**Identifying one of the crystals that contain copper with a specified elastic constant C12**

This entry records a search among 13 crystals that contain copper for one with an elastic constant C12 of 167 GPa, to within 3 GPa. Candidates are calculated one after another using CHGNet 0.3.0 in the chgnet package.

From previous calculations, the following values of the volume per atom are known for the candidates.

| candidate | structure | volume per atom (Å³) |
|---|---|---|
| Co3CuPd4O8 | R-3m | 10.9 |
| FeCuSO | P3m1 | 15.2 |
| Ni3Cu2SbO8 | R-3m | 10.9 |
| Mg2Cu | antifluorite | 20.2 |
| Cu2O | Pn-3m | 13.1 |
| CuAu | P4/mmm | 15.0 |
| MgCd2CuO4 | R3m | 14.5 |
| MnCuSb | half-Heusler | 18.6 |
| Al2CuO4 | spinel | 9.7 |
| CdCo4CuO8 | F-43m | 10.2 |
| MgCuO2 | P3m1 | 11.9 |
| ZnCu | CsCl type | 13.0 |
| CuSnPF | P4/mmm | 18.2 |

Earlier results for crystals that contain copper show that those with a larger volume per atom mostly have a lower elastic constant C12. This trend guides the choice of candidates here.

The first calculation, for ZnCu, yielded 94 GPa.

As the value is too low, the search moved to a smaller volume per atom, choosing Al2CuO4 (9.7 Å³). The calculation gave 165 GPa.

The result matches the target of 167 GPa, so this is the crystal that was looked for. The search took two runs.